### Surface energy of films with (11-20) faces: search for a target value

Among 11 films with (11-20) faces, one with a surface energy of 0.51 J/m² (tolerance 0.01 J/m²) is sought. Each candidate is calculated in turn at the PBE+D3(BJ) level in SIESTA 5.4.2. Values of mean nearest-neighbour distance for each candidate, from earlier calculations, are listed below.

```
candidate        crystal structure    film  mean nearest-neighbour distance (Å)
Ag2BrCl(11-20)                R-3m   3.9 Å                                 2.63
Al2PN(11-20)                  P3m1   6.9 Å                                 1.98
Ba2SO(11-20)                  R-3m   4.1 Å                                 2.58
HgCdTe2(11-20)                 R3m   9.2 Å                                 2.80
AlInBiSb(11-20)                R3m   4.6 Å                                 2.74
KCaCO3F(11-20)               P-6m2  10.2 Å                                 1.78
ZnCdTe2(11-20)                 R3m   9.0 Å                                 2.69
Li3As(11-20)                P6/mmm   4.5 Å                                 2.41
AlGaSbAs(11-20)               P3m1   6.3 Å                                 2.53
MgCdSeS(11-20)                P3m1   4.2 Å                                 2.47
In2AsP(11-20)                  R3m   8.6 Å                                 2.59
```

For films with (11-20) faces, earlier results indicate that a larger mean nearest-neighbour distance mostly goes with a lower surface energy. The next candidate is chosen on this basis.

The first candidate is HgCdTe2(11-20). Its surface energy comes out as 0.38 J/m².

Since the value is below the target, MgCdSeS(11-20) is chosen next for its smaller mean nearest-neighbour distance of 2.47 Å. It yields 0.55 J/m².

A linear estimate from the last two results gives a mean nearest-neighbour distance of roughly 2.55 Å. The closest remaining candidate is AlGaSbAs(11-20) (2.53 Å), with a result of 0.70 J/m².

The result for AlGaSbAs(11-20) does not follow the trend in mean nearest-neighbour distance. The search is continued with this in mind. Since the value is above the target, AlInBiSb(11-20) is chosen next for its larger mean nearest-neighbour distance of 2.74 Å. It yields 0.50 J/m².

This is the required crystal. The search is complete after four runs.